To find out which biaxial strain in the (001) plane gives SiO2 (I-42d) a volume per atom of 14.631 Å³, within 0.070 Å³, we carry out a series of PBEsol calculations in Quantum ESPRESSO. Calculations are available only at the following settings: -3, -1.5, 0, +1.5 and +3 %.

Starting at 0 %, the result is 15.161 Å³. With the result too high, we can rely on a simple physical fact: stretching a crystal usually gives it more volume. The setting that this suggests next is -1.5 %, and it gives 14.786 Å³. Continuing in the same direction to -3 % gives 14.423 Å³, as the previous step had not gone far enough. The two neighbouring settings -3 % and -1.5 % bracket the target of 14.631 Å³, and neither comes within the tolerance. The nearer result belongs to -1.5 % and equals 14.786 Å³. Drawing a straight line between the two results suggests that the target would be reached at about -2.1 %.

The following table gathers the runs described in this section, arranged in the order in which they were performed.

```
strain (%)	volume per atom (Å³)
0	15.161
-1.5	14.786
-3	14.423
```